Our task is to find, among 13 crystals that contain fluorine, a crystal with a volume per atom of 11.2 Å³, within 0.3 Å³. Each candidate is calculated in turn with vdW-DF-cx, using SIESTA. The mean atomic mass of each candidate is known beforehand and is listed below.

| candidate | structure | mean atomic mass (u) |
|---|---|---|
| PbF2 | Pnma | 81.73 |
| LiF | wurtzite | 12.97 |
| K2NiF6 | Fm-3m | 27.88 |
| SrMgF4 | P4/nmm | 31.32 |
| K2IrF6 | P-3m1 | 42.71 |
| CaTiF6 | Fm-3m | 25.24 |
| CaMg3F8 | Pm-3m | 22.08 |
| CsPbF3 | cubic perovskite | 79.42 |
| Ca3MgF8 | Pm-3m | 24.71 |
| CsAgF3 | I4/mcm | 59.55 |
| PbF4 | I4/mmm | 56.64 |
| CaSnF6 | Fm-3m | 34.10 |
| TiF4 | I4/mmm | 24.77 |

Within crystals that contain fluorine, earlier results show that a larger volume per atom is mostly found together with a higher mean atomic mass, and we let this guide the choice.

1. Beginning with CaSnF6, we find a volume per atom of 19.4 Å³.
2. This is too high, so a crystal with a lower mean atomic mass is chosen next: LiF, with a mean atomic mass of 12.97 u. It gives 10.7 Å³.
3. A straight line through the last two results puts the target at a mean atomic mass of about 14.18 u. Of the crystals left, CaMg3F8 comes nearest, with 22.08 u, and it gives 11.2 Å³.

Since this is within the tolerance of the target, this crystal is the one we were looking for.